For MgO (rock salt), the electron affinity depends on thickness of a film with (001) faces. Which value gives 1.72 eV, within 0.01 eV? PBE+D2 calculations in Quantum ESPRESSO decide. All structures come from an earlier relaxation with PBEsol. We may pick from 6.3, 8.4, 10.5 and 12.6 Å. No other setting can be run.

The search begins at 12.6 Å, with a result of 1.54 eV. The first run used the setting at one end of the range. Its result was too low. Only settings on one side remain, so 10.5 Å comes next. It gives 1.57 eV. Still short of the target. Going further, to 8.4 Å, gives 1.63 eV. Closer, but not there. A run further on, at 6.3 Å, gives 1.72 eV. Close enough. The target of 1.72 eV is reached, and the search ends after four runs.

All runs so far appear in the next table. They are given in the order in which they were made.

```
thickness (Å)  electron affinity (eV)
12.6                             1.54
10.5                             1.57
8.4                              1.63
6.3                              1.72
```